## Matching a minimum optical phonon frequency specification within crystals that contain magnesium

To find which of 13 crystals that contain magnesium reaches a minimum optical phonon frequency of 207 cm⁻¹ (within 7 cm⁻¹), candidates were run one by one with PBEsol in Quantum ESPRESSO 7.5.

Already available for all candidates is the mean atomic mass, shown below.

| candidate | structure | mean atomic mass (u) |
|---|---|---|
| MgHg3 | Cu3Au type | 156.52 |
| Mg3NF3 | Pm-3m | 20.56 |
| KMgAs | P4/nmm | 46.11 |
| BaMg2P2 | P-3m1 | 49.58 |
| Mg4N | Pm-3m | 22.25 |
| Mg3ZnSe4 | Cmmm | 56.77 |
| MgAlInO4 | R3m | 32.87 |
| MgHgS2 | R3m | 72.25 |
| LiMgN | half-Heusler | 15.08 |
| Mg2AuAs | Heusler | 80.13 |
| MgZnCd2O4 | P3m1 | 47.31 |
| MgNiSb | half-Heusler | 68.25 |
| MgZn2Se3 | I-4m2 | 65.33 |

Guided by earlier results for crystals that contain magnesium, where a higher mean atomic mass mostly came with a lower minimum optical phonon frequency, the search picks candidates accordingly.

Starting with KMgAs gives a minimum optical phonon frequency of 100 cm⁻¹. Since the result falls short, LiMgN is chosen for its lower mean atomic mass of 15.08 u. Result: 442 cm⁻¹. A straight line through the last two results puts the target at a mean atomic mass of about 36.40 u. Of the remaining candidates, MgAlInO4 comes nearest (32.87 u), and it gives 118 cm⁻¹. Linear estimate from the last two results: a mean atomic mass of about 27.98 u. The closest candidate left is Mg4N, at 22.25 u, which yields 206 cm⁻¹. Since this crystal fits, the search stops after four runs.